**Locating a given effective electron mass among crystals of two elements**

Calculations with LDA in CP2K 2026.2 are used to find, among 11 crystals of two elements, one whose effective electron mass equals 0.09 mₑ within 0.02 mₑ. One candidate is calculated at a time.

Each candidate's minimum direct gap has already been calculated. The values are given in the table below.

```
candidate            minimum direct gap (eV)
CdS (wurtzite)                         0.928
GaN (zinc blende)                      1.816
SiC (wurtzite)                         3.986
TiO2 (C2/m)                            2.961
Bi2Se3 (Pnma)                          0.827
Mg2C (antifluorite)                    1.936
GaSe (P-6m2)                           0.729
Sb2Se3 (Pnma)                          0.732
As3N5 (Imm2)                           1.703
Si11Ge (P3m1)                          1.423
AlSe (P-6m2)                           2.001
```

Among crystals of two elements, a larger minimum direct gap has mostly gone with a larger effective electron mass in earlier results, and the search uses this as a guide.

AlSe is taken first. Its effective electron mass comes out as 0.72 mₑ.

To bring the result down, a crystal with a smaller minimum direct gap is chosen, namely Sb2Se3 at 0.732 eV, and it yields 0.16 mₑ.

The value is above the target. Next comes a crystal with a smaller minimum direct gap: GaSe, at 0.729 eV. Its result is 0.10 mₑ.

This value lies within the tolerance, which identifies the crystal sought. The search stops after three runs.